### Selecting one of the crystals of space group C2/m by its minimum direct gap

A minimum direct gap of 2.660 eV, within 0.090 eV, is sought among 13 crystals of space group C2/m. Candidates are calculated one after another with PBE in VASP.

The mean nearest-neighbour distance of every candidate is known from earlier calculations. It is listed in the following table.

| candidate | mean nearest-neighbour distance (Å) |
|---|---|
| NaSc2AuO4 | 2.08 |
| NaSn2BiO6 | 2.07 |
| Na4CuAuP2 | 2.63 |
| Sr2TaInN4 | 2.29 |
| Sc2GaInCd2O8 | 2.11 |
| Mg2Cd3O5 | 2.19 |
| ZrHfSn2S8 | 2.57 |
| Y6GaInN8 | 2.38 |
| AlAuC2N4 | 1.42 |
| NaAg4Br5 | 2.91 |
| Ba2TaBiO6 | 2.19 |
| Y2ScAl2N5 | 2.10 |
| MgZn2SnO4 | 2.15 |

The search was guided by earlier results for crystals of space group C2/m. In these, the minimum direct gap is mostly smaller where the mean nearest-neighbour distance is larger. The search begins with ZrHfSn2S8, which gives 0.351 eV. This falls short of the target. AlAuC2N4 is chosen next, since its mean nearest-neighbour distance of 1.42 Å is smaller. The result is 2.748 eV. This crystal is the one sought. The search needed two runs in total.